Tuning the lattice parameter c of AlGa4AsP4 (Cm) by share of Ga replaced by In

For AlGa4AsP4 (Cm), the share of Ga replaced by In giving a lattice parameter c of 9.717 Å, within 0.030 Å, is located through LDA calculations in CP2K 2026.2. Runs are possible only at 0, 25, 50, 75 and 100 %.

Starting at 0 % gives 9.439 Å. The opening run at the end of the available range fell short of the target. With one side excluded, 50 % is tried next. It gives 9.733 Å. The target is met within the tolerance, which ends the search.